To identify which of 14 crystals of space group F-43m that contain nickel reaches a density of states near the Fermi level of 1.133 states/eV per atom, within 0.040 states/eV per atom, the candidates are calculated in turn with PBE in GPAW.

Earlier calculations give the following values of the volume per atom for the candidates.

| candidate | volume per atom (Å³) |
|---|---|
| TiNiCu2 | 12.7 |
| NiCu2Sn | 14.0 |
| GaNiPtRe | 14.3 |
| CoNi2Sn | 13.1 |
| MnNiRhSi | 12.7 |
| MnNiRhPb | 15.7 |
| FeCoNi2 | 11.3 |
| AlNiCuPt | 13.2 |
| AlNiRuW | 13.6 |
| Ni2AgSn | 15.1 |
| CoNi2Ru | 12.0 |
| NiCuAgBi | 17.3 |
| MnNiRhSn | 14.9 |
| MnGaNiSn | 16.2 |

The choice is guided by earlier results for crystals of space group F-43m that contain nickel, in which those with a larger volume per atom mostly have a lower density of states near the Fermi level. As the first candidate, TiNiCu2 is calculated, and its density of states near the Fermi level comes out as 0.902 states/eV per atom. Too low a value is obtained, so the search moves to a smaller volume per atom. For FeCoNi2, with 11.3 Å³, the result is 1.122 states/eV per atom. The crystal sought is thus found after two runs.